A search was made for the strain along [0001] under uniaxial stress that brought the minimum direct gap of Al2GaN3 (P3m1) to 2.760 eV, within 0.010 eV, using calculations with PBEsol in VASP. The calculations were restricted to 0, +1, +2 and +3 %, and no other settings were available.

The first run, at +3 %, gave 2.658 eV. Since the first run already lay at an end of the range and fell below the target, the remaining choices lay on a single side. The search moved to +1 %, where the result was 2.862 eV.

Drawing a straight line through the two most recent results gave an estimate of about +2.0 %. At +2 %, the nearest setting available, the value was 2.763 eV. As this was within the tolerance, the search stopped at that point.